Calculations in VASP with PBE give the band gap of one candidate at a time. The search covers 10 crystals of space group C2/c. The target is 1.389 eV, within 0.100 eV.

From earlier calculations, we already have the mean nearest-neighbour distance for each candidate:

| candidate | mean nearest-neighbour distance (Å) |
|---|---|
| Y2C2N4O | 1.59 |
| Rb3GaP2 | 2.82 |
| LiAlSi2O6 | 1.70 |
| Na4B2O5 | 1.74 |
| Mg3Ga2N4 | 2.03 |
| Mg3Al2N4 | 1.99 |
| KFeSe2 | 2.62 |
| CaAg2O2 | 2.12 |
| Mg3In2N4 | 2.11 |
| Li2PbO2 | 1.91 |

We can use a trend here. Earlier results for crystals of space group C2/c show that the band gap is mostly smaller where the mean nearest-neighbour distance is larger. This points to the next candidate.

We start with Mg3In2N4. The result is 0.182 eV.

This falls short. A smaller mean nearest-neighbour distance should help, so Li2PbO2 is tried. Its mean nearest-neighbour distance is 1.91 Å, its result 2.375 eV.

Next comes a linear estimate: a mean nearest-neighbour distance of about 2.00 Å. That points to Mg3Al2N4, whose mean nearest-neighbour distance is 1.99 Å. It gives 2.684 eV.

Mg3Al2N4 did not follow the trend. Its result lies further from the target. Clearly mean nearest-neighbour distance is only part of the picture. The search goes on. A larger mean nearest-neighbour distance is sought in the next candidate because the last result lies above the target. This leads to Mg3Ga2N4, with 2.03 Å, which gives 1.390 eV.

The search ends with Mg3Ga2N4. Its value of 1.390 eV lies within the tolerance. Total: four runs.